# The pressure at which Nb2W2Se7S (P3m1) reaches a given density

For Nb2W2Se7S (P3m1), the density should be 7.934 g/cm³, within 0.060 g/cm³. Which pressure gives this? PBE+D3(BJ) calculations in VASP are used to find out. We can run the calculation at 0, 2, 4 and 8 GPa only.

The first run is at 0 GPa. It gives 7.818 g/cm³. So far the value is too low. Since pressure raises the density, we move to 2 GPa. The result is 8.095 g/cm³. The results for 0 GPa and 2 GPa bracket 7.934 g/cm³. Both miss the tolerance. We report 0 GPa as the closest, with 7.818 g/cm³. A straight line through the two results gives about 0.8 GPa for the target.